### Which pressure brings the lattice parameter a of K2S (antifluorite) to a set value

Using PET-MAD-S 1.6 in UPET, we calculate the lattice parameter a of K2S (antifluorite) at several values of the pressure until it reaches 6.926 Å, within 0.020 Å. Here the available settings are 0, 1.5, 3 and 6 GPa, and results exist for no others.

At 3 GPa, the first run gives a value of 7.109 Å. We know that pressure usually shortens the lattice parameters. With the value so far too high, this tells us to continue with 6 GPa, and that run yields 6.926 Å. This meets the target of 6.926 Å within the tolerance, which ends the search.